Calculations with PET-OMat-S in UPET 0.3.1 are used to identify which of 9 crystals that contain aluminium reaches a minimum optical phonon frequency of 108.5 cm⁻¹, within 6.0 cm⁻¹. The candidates are treated one at a time. Earlier calculations provide the bulk modulus of each candidate, as listed below.

| candidate | bulk modulus (GPa) |
|---|---|
| AlCoRu (I4mm) | 179.53 |
| Al2GaSb2As (Imm2) | 50.85 |
| TaNbAl2O8 (Cm) | 177.04 |
| Sc2AlGaN4 (I-4) | 154.51 |
| SrAl2Ga2 (C2/m) | 51.49 |
| Al2NiRh (C2/m) | 148.36 |
| Al5NiRh2 (Pmm2) | 131.96 |
| TaAl2Ru3 (P4/mmm) | 210.97 |
| AlIn2AsP2 (P3m1) | 60.39 |

The choice of candidates is guided by a trend seen in earlier results for crystals that contain aluminium, in which a higher bulk modulus is mostly accompanied by a higher minimum optical phonon frequency. The search starts with Al2GaSb2As, which gives 64.3 cm⁻¹. Too low, then. Moving to a higher bulk modulus leads to AlIn2AsP2 (60.39 GPa), for which the calculation returns 44.7 cm⁻¹. Contrary to expectation, AlIn2AsP2 lies further from the target. The bulk modulus alone does not decide the outcome, and the search goes on. With the value below the target, Al5NiRh2 is chosen for its higher bulk modulus of 131.96 GPa. Its result is 70.9 cm⁻¹. The last result lies below the target, which points to a crystal with a higher bulk modulus. TaNbAl2O8, at 177.04 GPa, produces 106.3 cm⁻¹. With this value close to 108.5 cm⁻¹, the search has found its crystal after four runs.